For Zn2SeS (Pmn2_1), the biaxial strain in the (010) plane is sought at which its density comes to 4.73 g/cm³, within 0.01 g/cm³, by means of Stillinger-Weber calculations performed with LAMMPS. Calculations are available only at -0.8, 0, +0.8 and +1.6 %, so the answer can be given only in terms of these settings.

A first calculation at 0 % gives a value of 4.69 g/cm³. The value obtained so far is too low, and since stretching a crystal usually lowers its density, the next run was placed at -0.8 %, which gave 4.73 g/cm³. With this value inside the tolerance, the search is complete, having taken two runs in total.